The biaxial strain in the (001) plane is sought at which the density of Ga2In2Te3Se (Fmm2) reaches 5.48 g/cm³, within 0.01 g/cm³. This is answered by calculations with PBE in CP2K. Runs are possible only at -1.2, 0, +1.2 and +2.4 %.

The search is started at 0 %. The result is 5.66 g/cm³. +2.4 % is chosen next. The reason is that the current value is too high and stretching a crystal usually lowers its density. The run at +2.4 % gives 5.47 g/cm³. This lies within the tolerance of the target. The search is finished after two runs.